We want the share of Ni replaced by Cu at which FeNi3 (Cmmm) has a lattice parameter b of 7.099 Å, to within 0.002 Å. The runs use EAM in LAMMPS. The available settings are 0, 4.17, 8.33 and 16.67 %. There are no runs at any other setting.

Starting point: 0 %, which gives 7.086 Å. We started at one end of the settings and landed too low. So the search continues on the only side left, with 4.17 %, giving 7.094 Å. A straight line through the last two runs reaches the target at about 6.8 %. The nearest available setting is 8.33 %, which gives 7.100 Å. This lies within the tolerance of the target, and the search is done.